Target: a minimum direct gap of 4.76 eV within 0.30 eV, among 8 crystals of space group P6_222. Each candidate was calculated individually with HSE06 using VASP 6.6.1. All crystal structures were relaxed beforehand with PBE.

The candidates and their known values of mean atomic mass are given in the table below.

| candidate | mean atomic mass (u) |
|---|---|
| SiO2 | 20.0 |
| SnSe2 | 92.2 |
| CrSi2 | 36.1 |
| CO2 | 14.7 |
| MoSi2 | 50.7 |
| SnS2 | 60.9 |
| SnO2 | 50.2 |
| TiO2 | 26.6 |

Earlier results for crystals of space group P6_222 show that those with a higher mean atomic mass mostly have a smaller minimum direct gap. This trend guided the choice of candidates. First, MoSi2 was calculated. The result is 1.11 eV. This is below the target, so a crystal with a lower mean atomic mass was chosen next: SiO2, whose mean atomic mass is 20.0 u. It gives 7.44 eV. A straight line through the last two results puts the target at a mean atomic mass of about 33.0 u. Of the remaining candidates, CrSi2 (36.1 u) comes nearest and gives 1.60 eV. From a straight line through the previous two results, the target corresponds to a mean atomic mass of about 27.4 u. TiO2, at 26.6 u, is nearest among those left. Its result is 4.96 eV. The result matches the target of 4.76 eV within the tolerance, so this is the crystal sought.